Using VASP with r2SCAN, we search for the biaxial strain in the (0001) plane giving Hf3N2 (R-3m) a volume per atom of 14.023 Å³, within 0.040 Å³. Runs can only be done at -2, -1, 0, +1 and +2 %.

The first run, at 0 %, gives 13.750 Å³.
Next comes +1 %, chosen because stretching a crystal usually gives it more volume and the value so far is too low. This run gives 13.944 Å³.
Still short of the target, though in the right direction, we continue to +2 % and get 14.136 Å³.
The search ends without a match. Between the neighbouring settings +1 % and +2 % the results bracket 14.023 Å³, but both miss the tolerance. +1 % comes closest at 13.944 Å³. Interpolating linearly, the target would be reached at about +1.4 %.